### Finding the number of layers that gives SnS2 (CdI2 type) the wanted band gap

Here the target is a band gap of 1.538 eV for SnS2 (CdI2 type), within 0.010 eV, and the quantity we vary is the number of layers. Calculations are done with PBE+D3(BJ) in GPAW 26.7.0. Keep in mind that calculations are available only at 1, 2, 3 and 4 layers, so the answer has to be one of these settings.

We start at 1 layer and obtain 1.604 eV.

Result of the first run, at an extreme setting: too high. Settings on one side are therefore excluded, and 2 layers is run next. It gives 1.544 eV. That is within the tolerance, which ends the search after two runs.